## Crystals of space group Cc: screening for a given formation energy

Among 12 crystals of space group Cc, I wanted one with a formation energy of -2.05 eV/atom, to within 0.08 eV/atom. The formation energy was calculated with r2SCAN in the unnamed plane-wave code for one candidate at a time.

The table below lists the mean atomic mass of each candidate, which was already known.

\begin{tabular}{lr}
\hline
candidate & mean atomic mass (u) \\
\hline
YPd3I2N2 & 86.2 \\
CdPbAsP & 106.4 \\
Sc4Ga2Ge3O15 & 32.4 \\
Ge3Sn3N8 & 49.0 \\
MgCd2Se3 & 81.0 \\
CuGe2As3 & 72.3 \\
Ca2MgSe3 & 56.9 \\
Ca2MgS3 & 33.4 \\
Al2TeSeS & 58.5 \\
Ca2MgTe3 & 81.2 \\
HfSiN2O & 50.1 \\
Ag2HgSnTe3S & 118.7 \\
\hline
\end{tabular}

In earlier results for crystals of space group Cc, the formation energy is mostly higher when the mean atomic mass is higher. This trend guides the choice.

First candidate: Ag2HgSnTe3S, with -0.20 eV/atom.

Above the target, so I went to a lower mean atomic mass. Al2TeSeS (58.5 u) gives -0.97 eV/atom.

To bring the value down I chose Sc4Ga2Ge3O15, with a lower mean atomic mass (32.4 u). It gives -2.72 eV/atom.

The linear estimate from the last two points gives a mean atomic mass of about 42.4 u. Of the remaining crystals, Ge3Sn3N8 comes closest at 49.0 u, with 0.05 eV/atom.

Linear estimate: mean atomic mass of about 36.4 u. Nearest candidate left: Ca2MgS3 (33.4 u), result -1.98 eV/atom.

This crystal fits the target within the tolerance, and I stopped the search after five runs.